Using PET-OMAD-S in UPET 0.3.1, we look for a crystal with a bulk modulus of 16 GPa, within 4 GPa, among 9 crystals of space group I422. The candidates are calculated one by one. Earlier calculations give the mean nearest-neighbour distance of each candidate, listed in the table below.

| candidate | mean nearest-neighbour distance (Å) |
|---|---|
| ZnAl4Cu | 2.56 |
| HgRhPb4 | 2.98 |
| Ta4BC | 2.43 |
| ZnAl4Pd | 2.60 |
| Hf4ZnSi | 2.72 |
| Na4MgCu | 3.05 |
| ZnAl4Pt | 2.60 |
| AuPdPb4 | 2.97 |
| InTlAg2I4 | 3.01 |

Earlier results for crystals of space group I422 show that those with a larger mean nearest-neighbour distance mostly have a lower bulk modulus. We use this to guide the choice.

1. First we calculate ZnAl4Cu and obtain 90 GPa.
2. Since we are above the target, we move to a larger mean nearest-neighbour distance and try Hf4ZnSi, with a mean nearest-neighbour distance of 2.72 Å. This gives 116 GPa.
3. Unexpectedly, Hf4ZnSi lands further from the target than before. The mean nearest-neighbour distance alone does not decide the result. We keep searching. Since we are above the target, we move to a larger mean nearest-neighbour distance and try Na4MgCu, with a mean nearest-neighbour distance of 3.05 Å. This gives 15 GPa.

That is close enough to the target of 16 GPa, so the search ends with this crystal after three runs.